At which biaxial strain in the (0001) plane does the mean nearest-neighbour distance of Ga2TeSe (P3m1) reach 2.485 Å, within 0.001 Å? Calculations with r2SCAN+D3(BJ) in VASP 6.6.1 answer this. Values are available at -1.6, -0.8, 0, +0.8 and +1.6 %. Other settings have no entries.

Run 1 is at -0.8 %. The result is 2.490 Å. Because stretching a crystal usually moves its atoms apart, a value that is too high calls for a move to -1.6 %. The run with -1.6 % gives 2.485 Å. This is close enough to 2.485 Å. The search is complete.